We want to find, among 12 crystals of space group P1, one whose transverse speed of sound is 1.75 km/s to within 0.10 km/s. Each candidate is calculated in turn with PBE in the unnamed plane-wave code. From previous calculations we already know the mean nearest-neighbour distance of each candidate. These values are listed here.

```
candidate,mean nearest-neighbour distance (Å)
Li2CuWMoO8,1.8689
Ga4Te5S,2.5353
Si3GeN4O2,1.6929
Zn4Si3GeN8,1.8258
Ga7Sb3As2P2,2.4761
Si9Ge3N16,1.7520
Ga2TeS2,2.3705
Al2In4As5P,2.5088
Ca2Al7GaO14,1.8161
Al5InSbAs3P2,2.4614
CaAlGa3O7,1.8550
Zn4SiGe3N8,1.8731
```

For crystals of space group P1, earlier results suggest that the mean nearest-neighbour distance and the transverse speed of sound mostly move in opposite directions, so those with a larger mean nearest-neighbour distance tend to have a lower transverse speed of sound. This guides the choice.

The first candidate is Al2In4As5P, and its transverse speed of sound comes out as 2.54 km/s. Because the result is too high, we choose Ga4Te5S next, whose mean nearest-neighbour distance of 2.5353 Å is larger. Its value is 1.71 km/s. This crystal meets the tolerance, and the search closes after two runs.